**Finding the biaxial strain in the (110) plane that gives AuPt (P4/mmm) a desired in-plane stress**

The question here is at which biaxial strain in the (110) plane the in-plane stress of AuPt (P4/mmm) reaches -0.6 GPa, within 0.1 GPa. Calculations with PBEsol in VASP 6.6.1 are used to answer it. Calculations are available only at the following settings: -1, -0.5, +0.5 and +1 %.

At +0.5 %, the first run gives 0.6 GPa. With the result too high, we can rely on a simple physical fact: more stretching needs more tensile stress. The setting that this suggests next is -0.5 %, and it gives -0.6 GPa. That is close enough to the target of -0.6 GPa, and the search stops.